Finding the pressure at which Mg2ZnO3 (Pmmm) reaches a target density

The question addressed is which pressure gives Mg2ZnO3 (Pmmm) a density of 4.76 g/cm³ to within 0.01 g/cm³. The answer comes from a series of PBEsol calculations in GPAW. No runs can be made between the listed settings, which are 0, 1.5, 3, 4.5 and 6 GPa.

A first calculation at 0 GPa yields 4.72 g/cm³. The latest result is too low. The next setting is taken from the side indicated by the fact that pressure raises the density, so the search proceeds to 3 GPa, where the value is 4.80 g/cm³.

Drawing a straight line through the two most recent results puts the target near 1.5 GPa, so the next run uses the closest available setting, 1.5 GPa, and obtains 4.76 g/cm³. With this, the target of 4.76 g/cm³ is met within the tolerance, and no further runs are needed.